### Locating the biaxial strain in the (110) plane at which LaCo2SiGe (I4mm) reached the desired mean nearest-neighbour distance

We sought the biaxial strain in the (110) plane at which LaCo2SiGe (I4mm) had a mean nearest-neighbour distance of 2.465 Å, within 0.001 Å, and answered the question with PBE in GPAW 26.7.0. Only the settings -2.25, -1.5, -0.75 and 0 % were open to calculation.

The first run, at 0 %, gave 2.481 Å.

So far the result had been too high. It is known that stretching a crystal usually moves its atoms apart. The search therefore moved to -0.75 %, and this gave 2.473 Å.

A straight line through the two most recent runs met the target at roughly -1.50 %. Since -1.5 % was the nearest available setting, it was taken next. It gave 2.465 Å.

The run at -1.5 %, with 2.465 Å, met the target. In all, three runs had been made.